# Strain along [010] under uniaxial stress and the density of ZrTiTe4 (P2/m)

For ZrTiTe4 (P2/m), which strain along [010] under uniaxial stress gives a density of 6.469 g/cm³, within 0.008 g/cm³? Each run is a rev-vdW-DF2 calculation in VASP 6.6.1. The set of possible settings is fixed. It consists of -2.4, -1.2, 0, +1.2 and +2.4 %.

First run: 0 %, giving 6.388 g/cm³.

Because stretching a crystal usually lowers its density and the current value is too low, the next setting to try is -1.2 %. This yields 6.429 g/cm³.

The last two runs define a straight line. It hits the target near -2.4 %. The run at -2.4 %, the nearest setting, gives 6.473 g/cm³.

That meets the tolerance, and the search stops after three runs.